**Screening of crystals that contain zirconium by maximum lasting d-shell moment**

This section describes a search among 13 crystals that contain zirconium for a maximum lasting d-shell moment of 2.364 μB, with a tolerance of 0.030 μB. Calculations are performed with PBEsol+DMFT in w2dynamics 1.1.5 on the bands of Quantum ESPRESSO 7.5, one candidate at a time. These calculations were performed on structures that had already been relaxed at the r2SCAN level. The calculations assume a paramagnet at 600 K. Earlier calculations provide the maximum instantaneous d-shell moment for each candidate. These values are collected below.

\begin{tabular}{lr}
\hline
candidate & max. instantaneous moment of a d shell (μB) \\
\hline
ZrInNi4 (F-43m) & 1.02 \\
Ba2ZrPdO6 (Fm-3m) & 1.10 \\
Zr2NbN3 (P-3m1) & 1.60 \\
ZrV3N4 (Pm-3m) & 1.94 \\
ZrVN2 (P4/mmm) & 2.65 \\
ZrTiSi (P-62m) & 1.63 \\
ZrTa2NbSi2 (Fmm2) & 1.74 \\
ZrTaVSi6 (P2) & 1.85 \\
ZrTa8Nb (P-1) & 1.74 \\
ZrNi4Cu (F-43m) & 1.01 \\
ZrNbCN (R3m) & 1.64 \\
Zr2TiAl (P4/mmm) & 1.65 \\
ZrHf2TiN2 (Amm2) & 1.49 \\
\hline
\end{tabular}

Among crystals that contain zirconium, earlier results show that the maximum lasting d-shell moment is mostly larger where the maximum instantaneous d-shell moment is larger. The candidates are chosen with this in mind.

1. For ZrNbCN, the first candidate, the calculated maximum lasting d-shell moment is 0.077 μB.
2. This result is below the target, so a crystal with a larger maximum instantaneous d-shell moment is taken next: ZrVN2, whose maximum instantaneous d-shell moment is 2.65 μB. It gives 2.361 μB.

This crystal is therefore accepted as the one looked for, and the search is concluded.